## Longitudinal speed of sound across crystals of space group P3m1 and the search for a target value

The task is to pick out, from 11 crystals of space group P3m1, a crystal whose longitudinal speed of sound is 4.975 km/s within 0.200 km/s. Each candidate is calculated in turn with PET-OMat-S, using UPET. The table below lists the volume per atom for each candidate, taken from earlier calculations.

```
candidate    volume per atom (Å³)
GaB2PN2                      9.87
Si7GeC8                     10.70
Al2RhIr                     14.73
Ti3Al2W3C4                  12.34
CuAg                        14.99
Al3CuPt                     15.74
NiCuSnBi                    19.48
Ta4WCN4                     10.95
Zn5HgTe4Se2                 28.75
Cu2RhIr                     13.32
CoAgAu4Sn6                  22.60
```

Earlier results for crystals of space group P3m1 show that those with a larger volume per atom mostly have a lower longitudinal speed of sound, so I used that to guide the choice.

Starting with CuAg, the result was 3.951 km/s.

Since the result is below the target, I moved to a smaller volume per atom and took Ti3Al2W3C4 (12.34 Å³), which gave 6.186 km/s.

The linear estimate from the last two results is a volume per atom of about 13.78 Å³. The remaining candidate nearest to that is Cu2RhIr, at 13.32 Å³, and it gave 4.947 km/s.

With 4.947 km/s, Cu2RhIr meets the target of 4.975 km/s. In all, this took three runs.